The thickness of a film with (0001) faces is varied until the density of states near the Fermi level of Ru (hcp) comes to 0.97 states/eV per atom, within 0.02 states/eV per atom. The runs use MS2 in GPAW. The crystal structures were relaxed beforehand with PBEsol. The search is limited to the settings 4.2, 8.5, 12.7 and 17 Å, since runs are possible there and nowhere else.

Starting at 17 Å, the calculation gives 0.94 states/eV per atom. An end setting was tried first, and the value it gave lies below the target. The remaining candidates are therefore all on one side. 8.5 Å is next and yields 1.18 states/eV per atom. The target is enclosed by the runs at 8.5 Å and 17 Å. The next run, at 12.7 Å, lies between them and gives 0.98 states/eV per atom. This result is close enough to the target, so no further run is needed.

Below is a summary of all the runs, kept in the order in which they were done.

```
thickness (Å)  DOS within 0.2 eV of the Fermi level (states/eV per atom)
17                                                                  0.94
8.5                                                                 1.18
12.7                                                                0.98
```